Which of these 12 crystals that contain tin comes to a minimum direct gap of 3.239 eV within 0.100 eV? Candidates are taken one at a time, with PBE calculations in VASP 6.6.1. Values of mean nearest-neighbour distance already calculated for the candidates:

| candidate | structure | mean nearest-neighbour distance (Å) |
|---|---|---|
| PtSn3S8 | R-3m | 2.49 |
| SnSeS | Imma | 2.66 |
| Si3SnO8 | Immm | 1.81 |
| Ge3Sn3N8 | Pm | 1.91 |
| ZrHfSn2O8 | Cmm2 | 2.09 |
| CdSnSeS | R3m | 2.85 |
| CsRbSnBr2Cl4 | I-4m2 | 2.81 |
| BaZr2SnO6 | Cmcm | 2.21 |
| SiGe2SnO8 | P-1 | 1.86 |
| SnPbTe2 | Pmm2 | 3.15 |
| SnPbTeS | C2/m | 3.02 |
| MgHg3Sn2Se8 | C2 | 2.62 |

Among crystals that contain tin, a larger mean nearest-neighbour distance has mostly gone with a smaller minimum direct gap in earlier results. The search uses this as a guide. The first candidate is ZrHfSn2O8, and its minimum direct gap comes out as 2.420 eV. That is too low, so a crystal with a smaller mean nearest-neighbour distance is next: Si3SnO8, whose mean nearest-neighbour distance is 1.81 Å. It gives 3.246 eV. That is the one. Two runs in all.